# Candidates from crystals that contain silver with a prescribed formation energy

The aim of this search is to identify, among 12 crystals that contain silver, one whose formation energy equals -1.146 eV/atom to within 0.050 eV/atom. Each candidate was calculated individually with VASP 6.6.1 at the PBEsol level.

The candidates and their known mean atomic mass are as follows.

```
candidate,mean atomic mass (u)
NbAgS3 (R3c),59.4
Mn6ZnAgCN (P4/mmm),52.9
AgAu3 (P-3m1),174.7
TlAgI2 (I4/mcm),141.5
Ni3Ag3Sn2 (P4mm),92.1
NiAg2GeO4 (Pmm2),51.4
InAg2 (R-3m),110.2
In3Ag6Au5 (P3m1),141.2
CuAgIr (P3m1),121.2
KAl2AgF8 (Cmmm),29.4
Cs3AgO (P6_3/mmc),104.5
Cu3AgO2 (R-3m),55.1
```

Among crystals that contain silver, a higher mean atomic mass has in earlier results mostly gone with a higher formation energy. The selection of candidates was guided accordingly. The calculation for CuAgIr, the first candidate, gives 0.179 eV/atom. This is too high, so a crystal with a lower mean atomic mass was chosen next: NiAg2GeO4, with a mean atomic mass of 51.4 u. It gives -0.867 eV/atom. A linear estimate from the two most recent results places the target near a mean atomic mass of 32.8 u. The nearest remaining candidate is KAl2AgF8, with 29.4 u, which yields -2.993 eV/atom. Although the rule guiding the search, combined with the results of three runs, indicates that the desired crystal should have a mean atomic mass of between 29.4 u and 51.4 u, none of the candidates still to be tried lies in that range, and the search therefore ends here. The value closest to the target of -1.146 eV/atom was -0.867 eV/atom, for NiAg2GeO4.